We sought the strain along a shortest lattice vector under uniaxial stress at which the film height of Sc2Te3 (single layer) reaches 6.851 Å, within 0.005 Å, using PBE calculations in VASP. The calculations are limited to -2, -1, 0, +1 and +2 %.

The starting point was 0 %, which gave 6.906 Å. Since one run alone gives no direction and the value was too high, a second run followed at -2 %. It yielded 6.960 Å.

A straight line through the last two runs reaches the target at about +2.0 %. The nearest available setting is +2 %, which gave 6.854 Å. This lies within the tolerance of the target value. No further runs are needed.